## Matching a prescribed surface energy within films with (10-10) faces

Calculations with MACE-MPA-0+D3(BJ) in MACE, carried out for one candidate at a time, are used to find which of 12 films with (10-10) faces has a surface energy of 0.70 J/m² within 0.06 J/m².

From earlier calculations, the candidates have the following values of mean nearest-neighbour distance.

```
candidate,crystal structure,film,mean nearest-neighbour distance (Å)
BaNaP(10-10),P-62m,13.6 Å,3.01
AlInCu2O4(10-10),P-3m1,10.6 Å,1.90
Al3In3Sb2AsP3(10-10),P31m,18.9 Å,2.49
GaSb(10-10),wurtzite,7.6 Å,2.62
InP(10-10),wurtzite,7.3 Å,2.51
MgZnCdTe3(10-10),P6_3mc,11.6 Å,2.71
MgZn5O6(10-10),P31m,14.6 Å,1.96
ScAl2Ga3N6(10-10),P31m,4.8 Å,1.86
InN(10-10),wurtzite,9.2 Å,2.13
MgS(10-10),P6_3mc,10.5 Å,2.37
In6SbAs2P3(10-10),P31m,6.4 Å,2.57
CaMgO2(10-10),R-3m,4.6 Å,2.06
```

The choice of candidates rests on a trend seen in earlier results for films with (10-10) faces, where a larger mean nearest-neighbour distance mostly comes with a lower surface energy.

MgZn5O6(10-10) is taken first and gives 1.26 J/m². A result above the target calls for a crystal with a larger mean nearest-neighbour distance. The next candidate, MgS(10-10) (2.37 Å), gives 1.08 J/m². The value lies above the target. The search therefore moves to In6SbAs2P3(10-10), with a larger mean nearest-neighbour distance of 2.57 Å, and obtains 0.64 J/m². With its result inside the tolerance, this crystal is the one sought, and no further candidates are examined.